## Finding the biaxial strain in the (0001) plane that gives BaSrTi2O6 (R3m) a chosen density

We look for the biaxial strain in the (0001) plane at which the density of BaSrTi2O6 (R3m) reaches 5.53 g/cm³, within 0.02 g/cm³, using PET-OMAD-S in UPET 0.3.1. Runs can only be done at -2, -1, 0, +1 and +2 %.

Starting at 0 %, the calculation yields 5.63 g/cm³.

Next comes +1 %, chosen because stretching a crystal usually lowers its density and the value so far is too high. This run gives 5.54 g/cm³.

The target of 5.53 g/cm³ is thus met within the tolerance after two runs.